# AgI (zinc blende): the share of Ag replaced by Na required for a given band gap

Calculations with PBE in VASP 6.6.1 were used to find the share of Ag replaced by Na at which AgI (zinc blende) has a band gap of 1.34 eV, within 0.10 eV. No runs can be made at settings other than 0, 25, 75 and 100 %.

A value of 1.81 eV was obtained from the first run, at 25 %.
Too high a value was obtained, and one run does not show which way to go. A second run at 100 % gave 3.77 eV.
A linear estimate from the last two runs puts the target at about 7 %, so the nearest setting available, 0 %, was used next. It gave 1.34 eV.
This agrees with the target of 1.34 eV within the tolerance. In total, three runs were made.